Which of the crystals that contain carbon has the wanted elastic constant C33?

The task is to find which of 12 crystals that contain carbon has an elastic constant C33 of 503 GPa, within 8 GPa. The elastic constant C33 is calculated one candidate at a time with PET-OMAD-S in UPET 0.3.1.

Earlier calculations give the formation energy for every candidate, listed here:

| candidate | structure | formation energy (eV/atom) |
|---|---|---|
| TiSi2C3 | I-4m2 | -0.115 |
| Si2Ge3Sn2C | R3m | 0.259 |
| HfRuWC | P-6m2 | -0.283 |
| TaNbC2 | P-4m2 | -0.014 |
| NbWSi2C4 | P3m1 | 0.126 |
| Al4C3 | R-3m | -0.096 |
| TiAlMoC | P-6m2 | -0.554 |
| Zr3HfC3N | R3m | -1.254 |
| Ta3VMoC5 | R3m | -0.485 |
| ZrHf2C3 | I4/mmm | -0.983 |
| CaC2 | I4/mmm | 0.068 |
| LuMgAlC2 | P-4m2 | 0.142 |

Among crystals that contain carbon, a higher formation energy has mostly gone with a lower elastic constant C33 in earlier results. I used that to guide the choice.

I started with LuMgAlC2, which gives 301 GPa. The result is below the target. I therefore moved to a crystal with a lower formation energy, namely ZrHf2C3 (-0.983 eV/atom), which gives 504 GPa. That is close enough to 503 GPa, so the search stops with this crystal.